From a pool of 12 crystals of space group Cm, one candidate at a time is calculated with PBE+D3(BJ) in Quantum ESPRESSO, with the goal of finding a band gap of 0.8 eV to within 0.1 eV.

The mean atomic mass, already known for every candidate, is listed below.

```
candidate      mean atomic mass (u)
MgCuBr3Cl                     60.50
Bi3Sb3Te6SeS2                126.73
AlInS3                        47.60
BiSb3Te3Se3                  119.40
GaInSeS                       73.89
Sn4Se5S3                      80.49
InSb3Te6                     124.57
AlInSe3                       75.74
Bi2Sb2Te2Se3S                118.57
AlInTe3                      104.92
BiSb3Te6                     133.99
GaB5P2N4                      20.15
```

Among crystals of space group Cm, previous calculations show that a higher mean atomic mass generally accompanies a smaller band gap. The selection is informed by this correlation. The search starts with Bi2Sb2Te2Se3S, yielding 0.5 eV. The result is below the target, so Sn4Se5S3, with a lower mean atomic mass of 80.49 u, is calculated next and gives 0.6 eV. With the value too low, a lower mean atomic mass is sought, and MgCuBr3Cl (60.50 u) is selected. It returns 0.0 eV. Contrary to expectation, MgCuBr3Cl takes the result further from the target. The mean atomic mass is thus not all that matters, and the search proceeds. Since the result lies below the target, the next candidate should have a lower mean atomic mass. The choice is GaB5P2N4 (20.15 u), giving 0.8 eV. As this matches the target within the tolerance, the crystal sought has been found and the search terminates.